**Matching a set value of heat capacity at 300 K in a screen of crystals that contain zirconium**

The aim was to identify, among 15 crystals that contain zirconium, a crystal whose heat capacity at 300 K equals 22.9 J/(K·mol of atoms) to within 0.3 J/(K·mol of atoms). Calculations at the PET-OMAD-S level were run with UPET for one candidate at a time.

Values of mean nearest-neighbour distance from earlier calculations are collected below for all candidates.

```
candidate     structure  mean nearest-neighbour distance (Å)
Zr2AlB6            R-3m                                2.001
ZrPdSn     half-Heusler                                2.730
ZrIn3N4           Pm-3m                                2.327
ZrN           rock salt                                2.275
ZrNbC2           P4/mmm                                2.271
ZrPtGe     half-Heusler                                2.656
ZrTi3N4           Pm-3m                                2.156
ZrOs2          P6_3/mmc                                2.696
ZrMoC2            P-6m2                                2.204
ZrNb3C4           Pm-3m                                2.250
Zr2TiB6            R-3m                                2.006
ZrZn          CsCl type                                2.850
ZrAlCu2         Heusler                                2.672
ZrPtSi     half-Heusler                                2.630
ZrSi2              Cmcm                                2.567
```

Since, for crystals that contain zirconium, a larger mean nearest-neighbour distance has mostly been accompanied by a higher heat capacity at 300 K in earlier results, candidates are chosen with this in view. A first calculation for ZrAlCu2 gave 23.9 J/(K·mol of atoms). The value exceeds the target. Accordingly, ZrSi2, whose mean nearest-neighbour distance is smaller at 2.567 Å, was calculated next and yielded 22.1 J/(K·mol of atoms). A linear estimate from the last two results placed the target at a mean nearest-neighbour distance of about 2.614 Å. The nearest candidate left was ZrPtSi (2.630 Å), which gave 23.0 J/(K·mol of atoms). The target of 22.9 J/(K·mol of atoms) is thus met within the tolerance, and the search is concluded after three runs.